# Matching a required Fermi velocity within crystals that contain copper

I ask which of 12 crystals that contain copper has a Fermi velocity of 3.674 ×10⁵ m/s, within 0.400 ×10⁵ m/s, and calculate the Fermi velocity for one candidate at a time with PBEsol in VASP.

For each candidate, the table gives its volume per atom from earlier calculations.

```
candidate          volume per atom (Å³)
InCuAu2 (P4/mmm)                  16.58
GaCuAg (P3m1)                     14.72
CuPd2Sn (Heusler)                 15.12
TaCu (CsCl type)                  14.65
CuBiO2 (P4mm)                     13.98
GaCu (CsCl type)                  13.44
Co2CuPt (Pmmm)                    11.96
Fe2NiCu (R-3m)                    11.02
CuPt (NiAs type)                  13.42
AlCoCuRu (F-43m)                  12.10
AlCuRh2 (P4/mmm)                  12.81
Zn2CuAu (Heusler)                 13.96
```

Earlier results for crystals that contain copper show that those with a larger volume per atom mostly have a higher Fermi velocity, and I use this to guide the choice.

A first calculation, for Zn2CuAu, gives a Fermi velocity of 13.732 ×10⁵ m/s. The value exceeds the target. Next comes Fe2NiCu, with a smaller volume per atom of 11.02 Å³, and it gives 3.307 ×10⁵ m/s. So this is the crystal the search was meant to find.